A target band gap among crystals that contain strontium

Calculations with r2SCAN in the unnamed plane-wave code are used, one candidate at a time, to find which of 12 crystals that contain strontium has a band gap of 4.12 eV to within 0.20 eV.

For each candidate, the formation energy is already known from earlier calculations and is given in the following table.

| candidate | formation energy (eV/atom) |
|---|---|
| SrZn2AsP (P4mm) | −0.7006 |
| Sr2NbInO6 (Fm-3m) | −2.8622 |
| SrSnO3 (R-3c) | −2.4795 |
| SrGeSe3 (R32) | −0.7780 |
| Sr2Ti2P2OF2 (I4/mmm) | −2.6509 |
| SrNiO3 (P6_3mc) | −1.9388 |
| K5Sr2Sb3 (I4/mmm) | −0.7910 |
| Ba2SrFe3O9 (P-3m1) | −2.2191 |
| Sr2GaSbO6 (I4/m) | −2.4722 |
| SrLi2Ta2S7 (I4/mmm) | −1.3399 |
| SrZn2Ge2 (I4/mmm) | −0.4187 |
| SrCl2 (Pnnm) | −2.8070 |

For crystals that contain strontium, earlier results indicate that a higher formation energy usually comes with a smaller band gap. The search uses this as a guide.

1. Starting with SrZn2AsP, the calculation gives 0.54 eV.
2. The result is too low, so the next candidate should have a lower formation energy: SrSnO3, at −2.4795 eV/atom, which gives 2.56 eV.
3. Since the value is too low, a crystal with a lower formation energy is chosen next. This is Sr2NbInO6, with −2.8622 eV/atom, and it gives 4.17 eV.

The tolerance is satisfied, which identifies this crystal as the one the search was looking for.